## A target density among crystals of space group P6/mmm

The aim is a crystal with a density of 19.0 g/cm³, within 0.5 g/cm³, chosen from 10 crystals of space group P6/mmm. Candidates are calculated one by one with AM05 in VASP.

I already know the mean atomic mass of all candidates. Here it is:

| candidate | mean atomic mass (u) |
|---|---|
| MoGe | 84 |
| YPt5 | 177 |
| Li5Y | 21 |
| In2Ni3Sb | 88 |
| MnB2 | 26 |
| W | 184 |
| LaCu5 | 76 |
| LaIr3Ge2 | 143 |
| AlB2 | 16 |
| LaCo5 | 72 |

I rely on a pattern seen earlier for crystals of space group P6/mmm: those with a higher mean atomic mass mostly show a higher density. To begin, I calculate MoGe and obtain a density of 7.9 g/cm³. The value falls short, so I look for a higher mean atomic mass and pick YPt5, at 177 u. Its result is 16.7 g/cm³. That is too low, so I turn to a crystal with a higher mean atomic mass: W, at 184 u. It gives 19.1 g/cm³. That is within the tolerance, so this is the crystal I was looking for.